Here I looked for the strain along [001] under uniaxial stress that gives TiN (rock salt) a Fermi velocity of 7.666 ×10⁵ m/s, allowing a deviation of 0.010 ×10⁵ m/s. All runs used LDA in CP2K 2026.2. One thing to be aware of is that the setting cannot be varied freely. Runs are possible at -2, -1, 0, +1 and +2 % and at no other values.

Starting at 0 %, the value is 7.571 ×10⁵ m/s. This is below the target. With only one point it is not clear in which direction to move, so I tried +2 % next, which gives 7.440 ×10⁵ m/s. Drawing a straight line through the last two results puts the target at roughly −1.5 %. The closest setting I could use is −1 %, and it gives 7.624 ×10⁵ m/s. From the last two runs, a linear estimate gives about −1.7 %. Taking the nearest available setting, −2 %, the result is 7.659 ×10⁵ m/s. That is close enough to 7.666 ×10⁵ m/s, so no further runs were needed.